The shear modulus of crystals of three elements and the search for a wanted value

Among 11 crystals of three elements, the task is to identify a crystal whose shear modulus equals 29 GPa within 2 GPa. Each candidate in turn is calculated with revPBE+D3(BJ) in SIESTA.

Earlier calculations provide the mean nearest-neighbour distance of each candidate, and the table below summarises them.

```
candidate  structure  mean nearest-neighbour distance (Å)
ZnGeN2          P3m1                                1.891
In4AsP3        P-43m                                2.569
Al3AsP2         P3m1                                2.363
ZnSiN2           R3m                                1.778
MgGeN2           R3m                                1.893
In4SbP3        P-43m                                2.603
In2SeS         P-3m1                                2.616
ZnAl2S4       spinel                                2.346
Al2CdS4       spinel                                2.427
Zn3Se2S        I-4m2                                2.410
In2AsP         P-4m2                                2.585
```

Earlier results for crystals of three elements indicate that a larger mean nearest-neighbour distance mostly goes together with a lower shear modulus. The choice of candidates was based on this.

For ZnSiN2, the first candidate, the shear modulus is 93 GPa. As this is above the target, the next candidate is In4SbP3, whose mean nearest-neighbour distance of 2.603 Å is larger. Its calculation yields 26 GPa. The last two results define a straight line that reaches the target at a mean nearest-neighbour distance of about 2.566 Å. Of the candidates not yet calculated, In4AsP3 (2.569 Å) is closest, and its result is 29 GPa. This crystal therefore meets the target of 29 GPa, and no further candidates need to be examined.